We search 11 crystals of space group P3m1 that contain sulfur for a crystal with a minimum direct gap of 0.558 eV, accepting deviations up to 0.100 eV. Each candidate is calculated separately with HSE06@PBE in GPAW. The crystal structures were taken from an earlier relaxation with LDA.

For every candidate the mean atomic mass is known in advance, and it is given in the table below.

```
candidate    mean atomic mass (u)
Cd6SeS5                     76.14
Zn4SeS3                     54.58
Ge3TeSeS                    76.09
Zn6SeS5                     52.63
MgZn2S3                     41.87
MgCdS2                      50.21
Zn2SeS                      60.45
Pb3TeSeS                   143.37
MgZnSeS                     50.18
CaZnSeS                     54.12
Mg8Te2Se3S3                 48.92
```

Among crystals of space group P3m1 that contain sulfur, a higher mean atomic mass has in earlier results mostly gone together with a smaller minimum direct gap. The search uses this to decide which candidate to try.

1. The search starts with Cd6SeS5, whose minimum direct gap is calculated to be 1.713 eV.
2. Because the last result is too high, we move to Pb3TeSeS, whose mean atomic mass of 143.37 u is higher. The calculation yields 0.618 eV.

This crystal thus meets the target within the tolerance, which concludes the search after two runs.